This record asks which of 11 crystals of four elements has an effective electron mass of 0.04 mₑ, to within 0.01 mₑ. The effective electron mass is calculated for one candidate at a time with PBE in VASP 6.6.1.

Values of band gap from earlier calculations are listed for every candidate below.

```
candidate    structure  band gap (eV)
Cd3TeSeS          Imm2           0.44
AlGaAsP           Pmm2           1.49
Zn2Cd2Te3Se       Fmm2           0.63
Na2In2GeS6          Cc           2.26
Mg3Hg3SeS5          Cm           0.66
Zn2Cd3HgTe6         Cm           0.30
NbAu3Se2S2        Cmm2           0.43
BaSrBi4O12        P2/m           1.20
ZnIn4HgO8        F-43m           0.52
RbLuSO             R3m           2.15
Ba2ZrPbO6        Fm-3m           1.92
```

For crystals of four elements, earlier results link a larger band gap to a larger effective electron mass in most cases, so candidates were chosen with this in mind. First candidate: NbAu3Se2S2, 0.22 mₑ. With the result too high, the next choice is Zn2Cd3HgTe6, which has a smaller band gap (0.30 eV). The calculation gives 0.04 mₑ. As this is close enough to the target of 0.04 mₑ, no further crystals were examined.